**Locating the pressure at which K2CuBiBr6 (Fm-3m) attains a target effective hole mass**

At which pressure does K2CuBiBr6 (Fm-3m) attain an effective hole mass of 0.329 mₑ (tolerance 0.004 mₑ)? This is addressed with PBE calculations performed in VASP. Calculations are available only at the following settings: 0, 1, 2 and 4 GPa.

An initial run at 0 GPa gives 0.415 mₑ. An extreme setting was tried first. Its result was too high, which leaves only the settings on one side of it. Of these, 2 GPa is run next and gives 0.365 mₑ. From a straight line through the last two runs, the target lies at about 3.4 GPa. The run at 4 GPa, the closest available setting, gives 0.330 mₑ. This lies within the tolerance, and the search ends.

For reference, the full set of runs is tabulated below in order of execution.

| pressure (GPa) | hole mass (mₑ) |
|---|---|
| 0 | 0.415 |
| 2 | 0.365 |
| 4 | 0.330 |